At which strain along [0001] under uniaxial stress does the mean nearest-neighbour distance of In6SbAs4P (P3m1) reach 2.686 Å, within 0.001 Å? We answer this with PBE calculations in Quantum ESPRESSO. We can run calculations at -1.2, 0, +1.2 and +2.4 %, and at no other settings.

The search begins at 0 %, with a result of 2.669 Å.

It is well established that stretching a crystal usually moves its atoms apart. With the current value too low, the sensible next choice is +2.4 %, and it yields 2.686 Å. That is within the tolerance, so the search stops here.